### Biaxial strain in the (001) plane as a handle on the volume per atom of HfSnS4 (Cmmm)

Here's the question: at which biaxial strain in the (001) plane does the volume per atom of HfSnS4 (Cmmm) reach 23.96 Å³, to within 0.05 Å³? We answer it with PET-OMat-S calculations in UPET. Here the choice is fixed in advance: a run is possible at -2, -1, 0, +1 and +2 % and at no other setting.

First we try 0 %, which gives 23.36 Å³. With the value too low, and given that stretching a crystal usually gives it more volume, the next setting to try is +1 %. It gives 23.64 Å³.

A linear estimate from the last two runs points to about +2.1 %. Taking the nearest available setting, +2 %, we get 23.94 Å³. Close enough to 23.96 Å³, and the search ends after three runs.